### A search among crystals that contain indium for a chosen minimum direct gap

Among 9 crystals that contain indium, I wanted to find one with a minimum direct gap of 0.481 eV, allowing 0.060 eV. Rather than calculating all of them, I computed the minimum direct gap with revPBE in SIESTA for one candidate after another. I begin with the mean nearest-neighbour distance of the candidates, known from earlier calculations and given in the table below.

| candidate | structure | mean nearest-neighbour distance (Å) |
|---|---|---|
| YIn2N3 | P-3m1 | 2.41 |
| InCuPI | I2_12_12_1 | 2.52 |
| InAlN2 | P-4m2 | 2.00 |
| AlGaIn2O6 | R3 | 2.00 |
| InP | wurtzite | 2.61 |
| ScInN2 | P-4m2 | 2.15 |
| In4TeSe2S | Cm | 2.85 |
| AlIn3N4 | P-43m | 2.04 |
| InBN2 | P3m1 | 1.73 |

Among crystals that contain indium, a larger mean nearest-neighbour distance has mostly gone together with a smaller minimum direct gap in earlier results, and I let this guide my choice.

A first calculation, for ScInN2, gives 1.845 eV. Too high. The next choice is therefore In4TeSe2S, with a larger mean nearest-neighbour distance of 2.85 Å. Its result is 0.325 eV. Since the value falls short of the target, the next candidate should have a smaller mean nearest-neighbour distance. I chose InP (2.61 Å) and obtained 0.457 eV. This crystal is the one sought, and three runs were enough to find it.